The task is to locate the pressure for which the volume per atom of SiC (P6_3mc) equals 10.49 Å³, with a tolerance of 0.03 Å³. All runs use PBE in VASP 6.6.1. Because the runs were restricted to 0, 5, 10 and 15 GPa, intermediate settings are not considered here.

The first run, at 15 GPa, gives 9.86 Å³.

As the result is too low and pressure lowers the volume per atom, the search moves to 5 GPa. That run gives 10.26 Å³.

According to a linear estimate from the last two runs, the target lies at about −0.8 GPa. A run at the nearest available setting, 0 GPa, gives 10.50 Å³.

This lies within the tolerance, and the search ends.